## Screening crystals with the rock-salt structure for a target transverse speed of sound

Among 13 crystals with the rock-salt structure, the task is to find a crystal whose transverse speed of sound is 3.352 km/s to within 0.090 km/s. The transverse speed of sound is calculated with PET-OMAD-S, in UPET 0.3.1, candidate by candidate. The table sets out the mean nearest-neighbour distance of every candidate, as known from earlier calculations.

| candidate | mean nearest-neighbour distance (Å) |
|---|---|
| KF | 2.6546 |
| TiB | 2.2448 |
| LiBr | 2.7054 |
| KBr | 3.2745 |
| KCl | 3.1211 |
| HfN | 2.2485 |
| GeSe | 2.7806 |
| KI | 3.5032 |
| CdTe | 2.9970 |
| ZnSe | 2.6356 |
| TlI | 3.4362 |
| CaTe | 3.1458 |
| AgCl | 2.7230 |

Earlier results suggest that, within crystals with the rock-salt structure, the transverse speed of sound is mostly lower where the mean nearest-neighbour distance is larger. This informs the next choice. The search starts with LiBr, which gives 2.287 km/s. As the value is below the target, TiB is chosen next for its smaller mean nearest-neighbour distance of 2.2448 Å. It yields 3.898 km/s. As the value is above the target, ZnSe is chosen next for its larger mean nearest-neighbour distance of 2.6356 Å. It yields 2.378 km/s. The straight line through the two latest results meets the target at a mean nearest-neighbour distance near 2.3852 Å. The next candidate, HfN (2.2485 Å), returns 3.369 km/s. That matches the target of 3.352 km/s within the tolerance, so this is the crystal looked for, found after four runs.